## Determination of the pressure at which Cd2TeS (R3m) attains a target density

Calculations with PBEsol in VASP 6.6.1 were used to find the pressure that brings the density of Cd2TeS (R3m) to 5.50 g/cm³ within 0.01 g/cm³. The computed settings are restricted to 0, 0.5, 1 and 1.5 GPa.

At 0 GPa, the first calculation yields 5.45 g/cm³. It is known that pressure raises the density. As the value so far is too low, the next run used 0.5 GPa and yielded 5.51 g/cm³. With this result inside the tolerance, the search is complete. It required two runs. An interpolation between the runs gives about 0.417 GPa as the setting for exactly 5.50 g/cm³.